The elastic constant C11 is to be 436.1 GPa, within 10.0 GPa, for one of 13 crystals that contain zirconium. Candidates are calculated singly with PET-OMat-S, using UPET 0.3.1.

Earlier calculations give the mean nearest-neighbour distance of each candidate, listed below.

```
candidate	structure	mean nearest-neighbour distance (Å)
Zr2NiPt	P4/mmm	2.82
ZrMo2CN2	P3m1	2.18
ZrAl3	Cu3Au type	2.91
ZrH2	I4/mmm	2.08
ZrMoN2	P4/mmm	2.23
ZrHfAlPd	F-43m	2.89
Zr4AlInC2	P-6m2	2.51
ZrNb4N5	R-3m	2.23
ZrCrN2	P4/mmm	2.20
Zr2AsN	P4/mmm	2.54
Zr3HfC3N	R3m	2.31
Zr5C2N3	R-3m	2.31
Zr8Al4CN3	P-3m1	2.46
```

For crystals that contain zirconium, earlier results show the elastic constant C11 is mostly lower where the mean nearest-neighbour distance is larger. That points the way.

Candidate 1 is Zr2NiPt, with an elastic constant C11 of 152.4 GPa.

Below target, so the next candidate has a smaller mean nearest-neighbour distance. This is ZrMo2CN2, at 2.18 Å, giving 444.1 GPa.

This crystal therefore meets the requirement, which ends the search.